**Finding the share of Cd replaced by Hg that gives Mg2Cd3Te5 (I-4m2) a chosen density**

The goal is to find the share of Cd replaced by Hg that gives Mg2Cd3Te5 (I-4m2) a density of 5.96 g/cm³, within 0.06 g/cm³. Calculations with HSE06 in the unnamed plane-wave code are used for this. Runs are possible only at the following settings: 0, 16.7, 66.7, 83.3 and 100 %.

I started at 66.7 %. This gives 5.75 g/cm³. This is too low. One result is not enough to tell which way to change the setting. I therefore tried 0 %, which gives 4.90 g/cm³. A linear estimate from the last two runs puts the target near 83 %. The closest setting I can use is 83.3 %. The result there is 5.96 g/cm³. With 5.96 g/cm³, the run at 83.3 % is close enough to 5.96 g/cm³. This took three runs.